Which of 12 crystals that contain bromine has a maximum zone-centre phonon frequency without LO shift of 277.2 cm⁻¹, within 9.0 cm⁻¹? The maximum zone-centre phonon frequency without LO shift is calculated for one candidate at a time with r2SCAN in the unnamed code.

Listed below is the volume per atom for each candidate, as found in earlier calculations.

```json
[
  {"candidate": "LaSc2S4Br", "structure": "P4/mmm", "volume per atom (Å³)": 29.5},
  {"candidate": "Li6BrClO2", "structure": "P4/mmm", "volume per atom (Å³)": 11.9},
  {"candidate": "Cs2ZrBr6", "structure": "Fm-3m", "volume per atom (Å³)": 36.9},
  {"candidate": "RbBr", "structure": "rock salt", "volume per atom (Å³)": 41.5},
  {"candidate": "Na4LiBr5", "structure": "I4/mmm", "volume per atom (Å³)": 25.3},
  {"candidate": "RbGe2AsBr2", "structure": "P-6m2", "volume per atom (Å³)": 28.3},
  {"candidate": "CsGeBr3", "structure": "Pnma", "volume per atom (Å³)": 34.7},
  {"candidate": "Rb2SiI5Br", "structure": "I4mm", "volume per atom (Å³)": 39.9},
  {"candidate": "CsVBr3", "structure": "P6_3/mmc", "volume per atom (Å³)": 32.7},
  {"candidate": "CsSnBr3", "structure": "Pnma", "volume per atom (Å³)": 37.4},
  {"candidate": "Cs2IBr", "structure": "R-3m", "volume per atom (Å³)": 53.7},
  {"candidate": "Na3CrBr6", "structure": "P-31c", "volume per atom (Å³)": 28.7}
]
```

Guiding the choice is a trend seen in earlier results for crystals that contain bromine: a larger volume per atom mostly goes with a lower maximum zone-centre phonon frequency without LO shift.

For Cs2ZrBr6, the first candidate, the result is 223.5 cm⁻¹. Too low. Moving to a smaller volume per atom, the next choice is CsVBr3 (32.7 Å³), which yields 272.2 cm⁻¹. This is the crystal that was looked for, and the search ends here.